### Band gap of Mg2Cd4Te3Se3 (P3m1) as a function of strain along [11-20] under uniaxial stress

Search over strain along [11-20] under uniaxial stress for Mg2Cd4Te3Se3 (P3m1). Target band gap: 0.604 eV ± 0.007 eV. Method revPBE+D3(BJ), program Quantum ESPRESSO 7.5. The crystal structures used here had been relaxed with PBEsol. Runs are possible only at -2.4, -1.6, -0.8 and 0 %.

The starting run, at 0 %, yields 0.617 eV. Run one sat at the edge of the available settings and came out too high. With one side left to search, -1.6 % is next. Result: 0.545 eV. The results at -1.6 % and 0 % lie on either side of the target. -0.8 % gives 0.583 eV. The search ends without a match. The target of 0.604 eV falls between the results for -0.8 % and 0 %, two neighbouring settings, and both miss the tolerance. 0 % comes closest, with 0.617 eV. Linear interpolation puts the target near -0.31 %.

Below is each run from this entry, listed in the order it was made.

| strain (%) | band gap (eV) |
|---|---|
| 0 | 0.617 |
| -1.6 | 0.545 |
| -0.8 | 0.583 |